This search goes through 13 crystals of space group C2/m to find a mean nearest-neighbour distance of 2.1957 Å within 0.0400 Å. The calculations use PET-OMat-S in UPET, one candidate at a time. Below, each candidate is listed with its known mean atomic mass.

<table>
<tr><th>candidate</th><th>mean atomic mass (u)</th></tr>
<tr><td>Fe3Te4</td><td>96.8</td></tr>
<tr><td>Al5GaAs6</td><td>54.5</td></tr>
<tr><td>ZrTiCo4Si4</td><td>48.7</td></tr>
<tr><td>VO2</td><td>27.6</td></tr>
<tr><td>Sr6ZnRu2O12</td><td>46.9</td></tr>
<tr><td>FeCo6Pt7</td><td>126.8</td></tr>
<tr><td>Al3Co2Cu</td><td>43.7</td></tr>
<tr><td>WP2</td><td>81.9</td></tr>
<tr><td>MnFeB8</td><td>19.7</td></tr>
<tr><td>Sc3AlN4</td><td>27.2</td></tr>
<tr><td>YSc8AlGa2N12</td><td>32.6</td></tr>
<tr><td>Sn5TeSe4</td><td>103.7</td></tr>
<tr><td>Al3Ag</td><td>47.2</td></tr>
</table>

Earlier results are available for crystals of space group C2/m. They show that the mean nearest-neighbour distance mostly rises with the mean atomic mass, so a higher mean atomic mass points to a larger mean nearest-neighbour distance. This guides the selection.

For FeCo6Pt7, the first candidate, the mean nearest-neighbour distance is 2.6593 Å.

This result is too high, so the next candidate should have a lower mean atomic mass. It is WP2, with a mean atomic mass of 81.9 u, and gives 2.4042 Å.

A linear estimate from the last two results places the target near a mean atomic mass of 45.2 u. The closest remaining candidate is Al3Co2Cu, at 43.7 u, which gives 2.4827 Å.

Al3Co2Cu does not follow the rule of thumb, as its result moved away from the target. Other factors besides the mean atomic mass play a role. Since the value is too high, MnFeB8 is taken next for its lower mean atomic mass of 19.7 u. The result is 1.7739 Å.

A straight line through the last two results puts the target at a mean atomic mass of about 34.0 u. Of the remaining candidates, YSc8AlGa2N12 comes nearest, with 32.6 u. It gives 2.1946 Å.

The result agrees with the target of 2.1957 Å within the tolerance. This crystal is the one looked for.